We set out to find which pressure gives TiSO5 (Pnma) a mean nearest-neighbour distance of 1.5521 Å, within 0.0006 Å, by calculating with PBEsol in VASP 6.6.1. Any answer has to come from a short list, since runs are available at 0, 1.5, 3, 4.5 and 6 GPa and nowhere in between.

At 0 GPa, the starting point, the result is 1.5609 Å. Because pressure usually brings the atoms closer together, a value that is too high points towards 1.5 GPa. Running that setting yields 1.5578 Å. The linear estimate from the two latest runs is about 4.3 GPa. Running at 4.5 GPa, the nearest possible setting, gives 1.5522 Å. The run at 4.5 GPa, with 1.5522 Å, meets the target, so we can stop after three runs.